We are given 13 aluminium-doped crystals. We look for one whose maximum gap near the Fermi level equals 1.75 eV to within 0.10 eV. Each candidate is calculated separately with PBEsol in GPAW. Earlier calculations give the distance to the site's neighbours of each candidate. The table below lists these values.

```
candidate  crystal structure                      defect  mean distance to neighbours (Å)
TiSiC2                  P3m1  Al-doped, cell of 36 atoms                           2.0363
C                    diamond  Al-doped, cell of 54 atoms                           1.7853
Si3GeO8                   C2  Al-doped, cell of 24 atoms                           1.7483
Si                   diamond  Al-doped, cell of 32 atoms                           2.4267
SnC              zinc blende  Al-doped, cell of 32 atoms                           2.0528
Si5Ge6Sn                Pmm2  Al-doped, cell of 24 atoms                           2.4587
BeGeP2                 I-42d  Al-doped, cell of 32 atoms                           2.3344
K2CdSe2O6               R-3m  Al-doped, cell of 44 atoms                           1.7030
Si2Ge                   P3m1  Al-doped, cell of 24 atoms                           2.4347
Cs2SiSe4                C2/m  Al-doped, cell of 28 atoms                           2.3932
MgGeP2                 I-42d  Al-doped, cell of 32 atoms                           2.3535
Zn3P2S8                P-4n2  Al-doped, cell of 26 atoms                           2.2792
Si9Ge7                    Pm  Al-doped, cell of 32 atoms                           2.4479
```

For aluminium-doped crystals, earlier results link the distance to the site's neighbours to the maximum gap near the Fermi level. A larger distance to the site's neighbours mostly comes with a smaller maximum gap near the Fermi level. The search follows this trend.

Step 1: calculate Al-doped K2CdSe2O6. The result is 3.50 eV.

The last result lies above the target. We pick Al-doped SnC, since its distance to the site's neighbours of 2.0528 Å is larger. Its result is 0.97 eV.

That value is too low. A smaller distance to the site's neighbours should help, so we try Al-doped C (1.7853 Å). The result is 3.09 eV.

The linear estimate gives a distance to the site's neighbours of 1.9544 Å. The best match left is Al-doped TiSiC2, at 2.0363 Å. The calculation gives 1.04 eV.

Step one is to fix the range. By the search rule and the results so far, the distance to the site's neighbours of the wanted crystal lies between 1.7853 Å and 2.0363 Å. Step two is to compare the untried candidates with this range. No candidate falls within it. The closest result stays with Al-doped TiSiC2, at 1.04 eV.